# Search over share of Si replaced by As for a target lattice parameter a of Si2Sn (I-4m2)

Which share of Si replaced by As gives Si2Sn (I-4m2) a lattice parameter a of 4.203 Å, to within 0.009 Å? This is determined by calculations with PET-OMat-S in UPET. No settings other than 0, 5, 12.5 and 25 % can be run.

Run 1, at 25 %: 4.319 Å. The value from the first run, taken at a range limit, exceeds the target. The search continues on the one open side with 12.5 %, which gives 4.204 Å. The target of 4.203 Å is reached at 12.5 %, with 4.204 Å, after two runs.